Calculations with PBEsol0, done in VASP, are used to find the biaxial strain in the (100) plane at which the minimum direct gap of SnPb2O4 (P4_2/mbc) comes to 3.82 eV, within a tolerance of 0.01 eV. The structures used here come from an earlier relaxation with PBE. For reference, the available settings are -2.4, -1.2, 0, +1.2 and +2.4 %, and no others.

The search starts at 0 %, with a result of 3.88 eV.

That lies too high. To see how the value responds, a second run follows at -1.2 %, giving 3.90 eV.

The last two points define a straight line that meets the target at about +3.6 %. At +2.4 %, the closest available setting, the value is 3.78 eV.

A linear estimate from the last two runs puts the target near +1.2 %. The closest setting that can be used is +1.2 %, and it gives 3.82 eV.

The result meets the target within the tolerance, which ends the search after four runs.